In search of the right pressure: the minimum direct gap of N2O (Pnma)

At which pressure does the minimum direct gap of N2O (Pnma) reach 7.47 eV, within 0.01 eV? Calculations with HSE06+D3 in VASP 6.6.1 are used to answer this question. Calculations are available only at the following settings: 0, 1, 2 and 4 GPa.

At 0 GPa, the starting point, the calculation returns 7.73 eV. With the extreme setting of the first run giving too high a result, every remaining candidate lay on a single side of it. Of these, 2 GPa was tried next, and the calculation returned 7.56 eV. A straight line through the previous two results meets the target at approximately 3.1 GPa. Running at the nearest available setting, 4 GPa, gives 7.47 eV. The value is acceptably close to 7.47 eV, and no further runs are required.